The mean nearest-neighbour distance of Al (hcp) should come to 2.852 Å, within 0.003 Å. I searched for the biaxial strain in the (0001) plane that does this, using PET-OMat-S in UPET. Keep in mind that the settings are limited to -1, -0.5, 0, +0.5 and +1 %.

First I tried 0 %. The result was 2.823 Å.

The value is too low. From physics, stretching a crystal usually moves its atoms apart. So the next run uses +1 %. The result is 2.851 Å.

This lies within the tolerance of the target. The search took two runs.